### Search among crystals that contain lead for a given transverse speed of sound

Among 11 crystals that contain lead, one with a transverse speed of sound of 2.64 km/s (within 0.05 km/s) is sought. Candidates are calculated one after the other with SevenNet-l3i5 in SevenNet.

Earlier calculations provide volume per atom for all candidates, as summarised below.

```
candidate   structure  volume per atom (Å³)
MgPbSeS           R3m                24.050
Cd4PbSe5         C2/m                24.869
HfTi2Pb3O9       Pmm2                13.928
TiPbSeO2       P4/mmm                16.716
GeSnPbC          P3m1                22.801
Si6SnPb         P-42m                25.082
Sr2RuPbO6      P4/mmm                14.232
YTaPb2S6         C2/m                24.743
SnPb3Te3S      P4/mmm                32.802
SrSn2PbO6      Pmn2_1                13.911
ZrSnPb2O6          Cm                14.868
```

Previous results on crystals that contain lead were used as a guide. For these, a larger volume per atom has mostly been accompanied by a lower transverse speed of sound. The first candidate is YTaPb2S6, for which a transverse speed of sound of 1.82 km/s is obtained. This is too low, so a crystal with a smaller volume per atom is taken next: ZrSnPb2O6, with a volume per atom of 14.868 Å³. It gives 2.62 km/s. ZrSnPb2O6 meets the target with 2.62 km/s, after two runs.